The aim is to find, among 12 crystals that contain phosphorus, a crystal whose band gap is 1.45 eV within 0.06 eV. We use WC in SIESTA 5.4.2 and calculate one candidate at a time. The crystal structures were relaxed beforehand with PBEsol. We already know the mean atomic mass of all candidates. It is listed here.

| candidate | mean atomic mass (u) |
|---|---|
| Ga3InP4 (P-43m) | 56.0 |
| Ca3AgAu2Sb2P (Pm) | 99.6 |
| AlGa2AsP2 (P3m1) | 50.5 |
| AlIn5P6 (P-4m2) | 65.6 |
| Al3Ga2InP6 (P31m) | 43.4 |
| Ba2AsPBr2 (P1) | 90.1 |
| AlGa4AsP4 (R3m) | 50.5 |
| ZrNbP (Pnma) | 71.7 |
| Al4GaAs2P3 (R3m) | 42.0 |
| AlGa7P8 (P3m1) | 47.7 |
| FeMoSbP (P3m1) | 76.1 |
| Al4AsP3 (P-43m) | 34.5 |

For crystals that contain phosphorus, earlier results suggest that as the mean atomic mass rises, the band gap tends to fall. That helps in choosing which candidate to try. For Ga3InP4, the first candidate, the band gap is 1.27 eV. We need a higher value, so we choose AlGa2AsP2 with its lower mean atomic mass of 50.5 u. It gives 1.46 eV. This crystal meets the target of 1.45 eV, so the search stops after two runs.